## Which of the crystals that contain indium has the wanted effective hole mass

Target: an effective hole mass of 3.25 mₑ, within 0.08 mₑ. The candidates are 13 crystals that contain indium. We run optB86b-vdW calculations in VASP, one crystal after another. Before these calculations, all structures had been relaxed with PBEsol. The table below shows the band gap for each candidate. These values come from earlier calculations.

<table>
<tr><th>candidate</th><th>band gap (eV)</th></tr>
<tr><td>In4SeS3 (Pm)</td><td>0.697</td></tr>
<tr><td>InBiO3 (C2/m)</td><td>1.685</td></tr>
<tr><td>YScInN3 (I4mm)</td><td>0.641</td></tr>
<tr><td>InAlN2 (R3m)</td><td>0.887</td></tr>
<tr><td>AlGa2In3P6 (P31m)</td><td>0.997</td></tr>
<tr><td>Al2GaInO6 (Cm)</td><td>2.796</td></tr>
<tr><td>In4Se3S (Pm)</td><td>0.402</td></tr>
<tr><td>Al2GaInN4 (P3m1)</td><td>0.953</td></tr>
<tr><td>Lu3InN4 (I4/mmm)</td><td>0.680</td></tr>
<tr><td>AlInS3 (R-3c)</td><td>1.318</td></tr>
<tr><td>AlInO3 (R-3c)</td><td>2.248</td></tr>
<tr><td>LaScInBiO6 (Pm)</td><td>2.106</td></tr>
<tr><td>AlGa4InN6 (Cm)</td><td>1.451</td></tr>
</table>

In earlier results for crystals that contain indium, candidates whose band gap is larger mostly have an effective hole mass that is larger. We rely on this when choosing.

The search begins with Lu3InN4, which gives 0.30 mₑ. Below target. The next choice is Al2GaInO6, with a larger band gap of 2.796 eV. Its result is 3.28 mₑ. This crystal matches the target within the tolerance. The search is done.